The goal is the shear strain between [1-100] and [0001] at which Pb2SeS (R-3m) has a band gap of 0.27 eV, to within 0.01 eV. Runs use PBEsol in Quantum ESPRESSO. The geometries used here were relaxed with PBE in a separate step. Runs are restricted to 0, +1.5, +3 and +4.5 %, and no other settings can be requested.

We start at 0 % and obtain 0.37 eV. +1.5 % is tried next and gives 0.33 eV. It was the only direction left, because the first run used an extreme setting and its value was too high.

The change was in the right direction but too small. A run at +3 % yields 0.27 eV. This meets the target of 0.27 eV within tolerance, and the search ends after three runs in total.